To find the biaxial strain in the (110) plane that brings the minimum direct gap of SrTi2PbO6 (I-42m) to 2.180 eV (within 0.004 eV), I ran a series of PBEsol+U calculations in SIESTA 5.4.2. Before these calculations, the geometries had already been relaxed with PBE. The only settings I can do runs at are 0, +0.75, +1.5 and +2.25 %.

First I tried +0.75 %. That gives 2.150 eV. That falls short of the target. With only one run the direction is unknown, so I checked +1.5 %, which gives 2.122 eV. Fitting a straight line to the last two points puts the target near -0.05 %, so I ran the closest available setting, 0 %, and got 2.182 eV. Since this is within the tolerance, I ended the search here.